**Finding a chosen density of states near the Fermi level among crystals of space group Pmmm**

Goal: among 12 crystals of space group Pmmm, find one with a density of states near the Fermi level of 0.45 states/eV per atom (tolerance 0.02 states/eV per atom). Each candidate is calculated separately in VASP 6.6.1 at the r2SCAN+rVV10 level. Structures used here were first relaxed at the PBEsol level.

Known mean atomic masses of the candidates:

```
candidate   mean atomic mass (u)
AlCo2Pt                    84.98
SrCaMn2O5                  35.29
ZrNbSi2                    60.08
HfTi2NbSi4                 59.93
CoNiIrMo                  101.45
SrCaCr2O5                  34.63
Ti2INF2                    45.77
AlCo2Ni                    50.89
TiNbSiGe                   60.37
ZrTi2TaSi4                 60.03
TiTaSiGe                   82.38
AlCuRe2                   115.74
```

Guide for the choice: in earlier results for crystals of space group Pmmm, mean atomic mass and density of states near the Fermi level mostly rise together.

For SrCaMn2O5, taken first, the density of states near the Fermi level is 0.11 states/eV per atom. The result is below target. Next comes TiTaSiGe, whose mean atomic mass is higher at 82.38 u, and it gives 0.45 states/eV per atom. This is the crystal that was looked for, so the search stops here.